The question was which of 8 films that contain tin reaches a surface energy of 0.92 J/m² within 0.03 J/m², and we answered it by calculating one candidate at a time with PET-OMAD-S in UPET 0.3.1. The table below lists the mean nearest-neighbour distance of each candidate, as known from earlier calculations.

```
candidate       crystal structure   film  mean nearest-neighbour distance (Å)
TiSnO4(110)                I4_1md  9.5 Å                                 1.90
Li2Sn5(100)                P4/mbm  5.1 Å                                 2.91
SnPb4S5(100)               I4/mmm  6.3 Å                                 2.74
Si3SnC4(11-20)                R3m  6.4 Å                                 1.85
Cu2AgSn(001)                 Cmcm  4.4 Å                                 2.61
CuPtSn2(10-10)              P-3m1  7.1 Å                                 2.61
IrSn2(110)               fluorite  6.7 Å                                 2.69
Si2GeSnC2(010)                 Cm  6.9 Å                                 1.97
```

In earlier results for films that contain tin, the surface energy was mostly lower where the mean nearest-neighbour distance was larger. The search uses this as a guide.

For Li2Sn5(100), the first candidate, the surface energy is 0.44 J/m².

Since the result is too low, we chose Cu2AgSn(001), whose mean nearest-neighbour distance is smaller at 2.61 Å, and obtained 0.92 J/m².

That is close enough to the target, 0.92 J/m², and the search ends with this crystal after two runs.